Mean nearest-neighbour distance of NiPtIr2Si4 (Pm) as a function of biaxial strain in the (100) plane

This search uses AM05 in VASP to find out at which biaxial strain in the (100) plane the mean nearest-neighbour distance of NiPtIr2Si4 (Pm) comes to 2.3590 Å, within 0.0020 Å. Runs can be done only at -3, -2, -1 and 0 %, and at no other settings.

We start at 0 %, which gives 2.3732 Å.

The current value is too high. It is known that stretching a crystal usually moves its atoms apart, so -1 % is the sensible next setting. It gives 2.3637 Å.

That moved in the right direction, though not far enough. Going on to -3 % gives 2.3458 Å.

The target lies between the results at -3 % and -1 %, so the next run is at -2 %, between the two. It gives 2.3553 Å.

None of the available settings works. Results for -2 % and -1 % lie on either side of 2.3590 Å, and there is no setting in between. Of the two, -2 % is closer at 2.3553 Å, and a straight-line estimate reaches 2.3590 Å at about -1.6 %.

Here are all the runs from above, in the order they were carried out.

| strain (%) | mean nearest-neighbour distance (Å) |
|---|---|
| 0 | 2.3732 |
| -1 | 2.3637 |
| -3 | 2.3458 |
| -2 | 2.3553 |